### Setting the thickness of a film with (110) faces to reach a chosen ionisation energy in ZnSe (zinc blende)

The task is to set the thickness of a film with (110) faces so that the ionisation energy of ZnSe (zinc blende) is 6.331 eV, give or take 0.006 eV. We use HSE06@PBE calculations in GPAW. The structures used here come from an earlier relaxation with PBEsol. The runs are limited to 4, 8, 11.9 and 15.9 Å.

The first result, at 8 Å, is 6.373 eV. This is too high. One run does not show which way to go. So we make a second run at 4 Å. It gives 6.471 eV. The last step moved away from the target. We try 15.9 Å instead, on the other side. This gives 6.330 eV. This result is within the tolerance. The search took three runs in total.

Every run from the steps above appears in the table below, with the first run at the top.

```
thickness (Å)	ionisation energy (eV)
8	6.373
4	6.471
15.9	6.330
```